### Screening of crystals that contain carbon for a target density

Sought: which of 11 crystals that contain carbon has a density of 4.429 g/cm³, within 0.300 g/cm³. The density is calculated with PET-OMat-S in UPET 0.3.1, one candidate at a time.

Known in advance for all candidates is the mean atomic mass, given in the following table.

| candidate | structure | mean atomic mass (u) |
|---|---|---|
| Ru4Ge3C | R3 | 79 |
| Ta5WC2N4 | Cm | 97 |
| Hf2Fe4SnC | P4/mmm | 89 |
| Zn2Ni6C | Fm-3m | 55 |
| LiC | I4_1/acd | 9 |
| Ti5CN4 | Immm | 31 |
| Si5Sn3C4 | P3m1 | 45 |
| Nb2Si2Ge3C | Amm2 | 59 |
| Si6Ge3Sn2C | Cm | 53 |
| TiNb5W2C4 | Pm | 77 |
| Lu6ZnInC2 | P4/mmm | 125 |

The choice was guided by earlier results for crystals that contain carbon: where the mean atomic mass is higher, the density is mostly higher as well.

The search starts with LiC, for which a density of 1.329 g/cm³ is obtained. Since the last value falls short of the target, a candidate with a higher mean atomic mass is chosen. Si5Sn3C4 (45 u) gives 4.572 g/cm³. The target of 4.429 g/cm³ is met by this crystal. The search is complete after two runs.